# Finding the strain along [001] under uniaxial stress that gives GaInAu2O4 (C2/m) a target density

The question is at which strain along [001] under uniaxial stress the density of GaInAu2O4 (C2/m) reaches 9.95 g/cm³, within 0.01 g/cm³. I answered it with r2SCAN calculations in VASP 6.6.1. Keep in mind that I can only compute at -3, -2, -1 and 0 %.

My first run was at −3 %, which gives 10.08 g/cm³. At this point the value is too high. Since stretching a crystal usually lowers its density, I moved to −1 %, which gave 9.99 g/cm³.

Linearly, the last two runs point to about −0.1 %. I used 0 %, the nearest available setting, which comes out at 9.94 g/cm³. That meets the target within the tolerance, after three runs.